Among 10 crystals of space group I4/mmm, a crystal with a band gap of 1.087 eV, within 0.040 eV, was sought. The band gap was calculated for one candidate at a time with AM05 in Quantum ESPRESSO 7.5. The mean nearest-neighbour distance of each candidate, taken from earlier calculations, is listed below.

| candidate | mean nearest-neighbour distance (Å) |
|---|---|
| BaCu2S2 | 2.5344 |
| Au | 2.8298 |
| CaC2 | 1.6934 |
| Pd | 2.6800 |
| SrCu2S2 | 2.5103 |
| Ni | 2.3936 |
| Cu2PbS2 | 2.5131 |
| La2MgO4 | 2.1247 |
| Bi2SeO2 | 2.5070 |
| In | 3.2685 |

For crystals of space group I4/mmm, earlier results indicate that the band gap tends to be smaller when the mean nearest-neighbour distance is larger. This was used to select the next candidate.

The calculation for SrCu2S2, taken first, yields 0.893 eV. This is below the target, so a crystal with a smaller mean nearest-neighbour distance was chosen next: Ni, whose mean nearest-neighbour distance is 2.3936 Å. It gives 0.000 eV. The result for Ni moved away from the target, contrary to the rule of thumb, so the mean nearest-neighbour distance alone does not determine the outcome. The search was continued. To raise the result, a candidate with a smaller mean nearest-neighbour distance was selected: CaC2, with 1.6934 Å. It gives 1.083 eV. This crystal meets the criterion, and the search stops here.